**Search among crystals that contain selenium for a wanted volume per atom**

The question was which of 12 crystals that contain selenium would give a volume per atom of 29.095 Å³, with a tolerance of 0.200 Å³. Candidates were calculated one after the other with PBE+D3(BJ) in CP2K. The known mean atomic mass of each candidate is given below.

| candidate | structure | mean atomic mass (u) |
|---|---|---|
| CdAg2GeSe4 | P1 | 90 |
| ZnCdTeSe | P-4m2 | 96 |
| Sn3Se2S4 | C2/m | 71 |
| GeSeS | P3m1 | 61 |
| CdAu2SiSe4 | I-4 | 106 |
| AlInSe3 | P6_3/mmc | 76 |
| Ge2SeS3 | Cm | 53 |
| Sn3Se4S2 | P-1 | 82 |
| In4Se3S | P3m1 | 91 |
| Li2CdSiSe4 | I-4 | 59 |
| CdPbTeSe | Amm2 | 132 |
| ZnCd2SeS2 | P3m1 | 72 |

Among crystals that contain selenium, earlier results indicated that the volume per atom was mostly larger where the mean atomic mass was higher. The search was guided by this. The first candidate was CdAg2GeSe4, whose volume per atom came out at 26.358 Å³. Because the last result was too low, CdAu2SiSe4, with a higher mean atomic mass of 106 u, was calculated next and gave 25.231 Å³. With CdAu2SiSe4, the result moved away from the target although the rule of thumb suggested otherwise, so the mean atomic mass was not the only factor at work. The search continued. With the result too low, we chose CdPbTeSe, whose mean atomic mass of 132 u was higher. Its calculation gave 29.146 Å³. This was the crystal in question, found after three runs.